I want the lattice parameter c of Te (P3_121) to come to 5.9037 Å, within 0.0007 Å, and I search for the pressure that achieves this with LDA calculations in Quantum ESPRESSO 7.5. Runs are available at 0, 1.5, 3, 4.5 and 6 GPa and at no other setting.

The first calculation is at 0 GPa. It gives 5.9085 Å.

With the value too high, I look at what we know: pressure usually shortens the lattice parameters. This points me to 1.5 GPa, and that run gives 5.9040 Å.

This meets the target of 5.9037 Å within the tolerance, and the search stops.